Finding the strain along [001] under uniaxial stress at which MnH4Cl2O2 (C2/m) reaches a given volume per atom

At what strain along [001] under uniaxial stress does the volume per atom of MnH4Cl2O2 (C2/m) reach 12.75 Å³, within 0.01 Å³? To be settled by PBEsol calculations in VASP. Possible settings for the runs: -3, -1.5, 0, +1.5 and +3 % only.

Starting at 0 % gives 12.64 Å³. The result is too low, and stretching a crystal usually gives it more volume. Moved to +3 % accordingly, which gives 12.75 Å³. That meets the target of 12.75 Å³ within tolerance. No further runs needed.